The target is a transverse speed of sound of 2.478 km/s, within 0.050 km/s. The candidates are 10 crystals that contain arsenic. They are calculated one after the other with MACE-MPA-0 in MACE. Earlier calculations give the mean nearest-neighbour distance for each candidate. The values are listed below.

\begin{tabular}{lrr}
\hline
candidate & structure & mean nearest-neighbour distance (Å) \\
\hline
Ga5SbAs4 & R3m & 2.499 \\
TiMnBiAs & P3m1 & 2.639 \\
BaFeCoAs2 & I-4m2 & 2.538 \\
InAsO4 & Cmmm & 1.907 \\
CaZn2SbAs & P3m1 & 2.717 \\
Al2In2SbAs2P & Pm & 2.500 \\
Sn2As2O7 & P2\_1/c & 1.791 \\
Ba2CaAs2 & Cmc2\_1 & 3.080 \\
AlGaInAs3 & P3m1 & 2.515 \\
Al4As3P & Pm & 2.436 \\
\hline
\end{tabular}

Among crystals that contain arsenic, those with a larger mean nearest-neighbour distance mostly have a lower transverse speed of sound. We use this trend to choose the next candidate. The first candidate is Al4As3P. Its transverse speed of sound comes out at 3.237 km/s. The result is above the target, so we pick a crystal with a larger mean nearest-neighbour distance. This is Ba2CaAs2, with 3.080 Å. It yields 1.834 km/s. A straight line through the two latest results hits the target at a mean nearest-neighbour distance of roughly 2.784 Å. The best match left is CaZn2SbAs with 2.717 Å. Its value is 2.023 km/s. This is too low. The next candidate should have a smaller mean nearest-neighbour distance. Ga5SbAs4, at 2.499 Å, gives 2.347 km/s. The range from 2.436 Å to 2.499 Å is where the wanted mean nearest-neighbour distance should lie. That range follows from the results so far and the rule that guided the search. It contains no untried candidate. The closest result was 2.347 km/s, for Ga5SbAs4. The search ends here without a match.